The density of Al8Co (I4/mmm) is to be brought to 9.101 g/cm³, with a tolerance of 0.400 g/cm³, by varying the share of Al replaced by Pd. All values are obtained from PBEsol calculations in the unnamed plane-wave code. The settings at which a calculation may be performed are restricted to 0, 37.5, 50, 75 and 100 %.

A starting value of 7.934 g/cm³ is obtained at 50 %.

As the result lies too low and one run gives no direction, a second calculation is carried out at 75 %. It yields 9.936 g/cm³. No setting meets the tolerance. The neighbouring settings 50 % and 75 % give results on either side of 9.101 g/cm³, and the nearer of them, from 75 %, is 9.936 g/cm³. Linear interpolation between the two places the target at about 65 %.